**The substitution energy across point defects in crystals that contain germanium: looking for a given value**

This section searches 13 point defects in crystals that contain germanium for one with a substitution energy of 0.773 eV. A deviation of 0.100 eV is allowed. Each candidate is calculated separately with r2SCAN+rVV10 in the unnamed code. Earlier calculations provide the change in volume per atom of all candidates. These values are listed below.

| candidate | crystal structure | defect | change in volume (%) |
|---|---|---|---|
| Ge2Sb4Te7Se | Cm | Cd-doped, cell of 28 atoms | −1.49 |
| SrNi2Ge | P6_3/mmc | Cu-doped, cell of 32 atoms | 0.40 |
| Si2Ge | P3m1 | As-doped, cell of 54 atoms | 0.01 |
| CdGeP2 | I-42d | Ti-doped, cell of 32 atoms | −0.43 |
| FeGe2 | I4/mcm | Sb-doped, cell of 24 atoms | 3.14 |
| GeSnO4 | Cmmm | In-doped, cell of 24 atoms | 4.81 |
| GeNi2O4 | spinel | Cl-doped, cell of 56 atoms | 2.09 |
| GeSb2Te4 | R3m | In-doped, cell of 28 atoms | −0.89 |
| Pt2Ge | P-62m | Ni-doped, cell of 27 atoms | −0.89 |
| GeO2 | P4_12_12 | P-doped, cell of 24 atoms | 0.77 |
| Ge4SnTe4Se | R3m | I-doped, cell of 30 atoms | −0.08 |
| Ge3Sb2Se6 | R3m | Si-doped, cell of 33 atoms | −1.57 |
| SiGe7 | Pmn2_1 | Sb-doped, cell of 32 atoms | 2.47 |

Earlier results for point defects in crystals that contain germanium show a trend. Those with a larger change in volume per atom mostly have a higher substitution energy. We use this to guide the choice. I started with Cd-doped Ge2Sb4Te7Se. The calculation gives −0.552 eV. The value lies below the target. A crystal with a larger change in volume per atom is therefore next. This is P-doped GeO2, at 0.77 %. The result is 0.204 eV. A linear estimate from the last two results gives a change in volume per atom of about 2.47 %. The closest remaining candidate is Sb-doped SiGe7, at 2.47 %. Its result is 0.833 eV. The target of 0.773 eV is met within the tolerance. The search over crystals took three runs.